For InAlN2 (P3m1) I look for the biaxial strain in the (0001) plane that brings the volume per atom to 12.83 Å³ within 0.04 Å³. The runs are PBE+D3(BJ) calculations done in ABINIT. Calculations can be done at -2, -1, 0, +1 and +2 % and at no other settings.

A first calculation at 0 % yields 13.00 Å³. I next try −2 %, because the current value is too high and stretching a crystal usually gives it more volume. The run gives 12.62 Å³. Drawing a straight line through the two latest results, I expect the target at roughly −0.9 %. The nearest setting I can use is −1 %. It gives 12.81 Å³. The result falls inside the tolerance, and I stop the search at this point.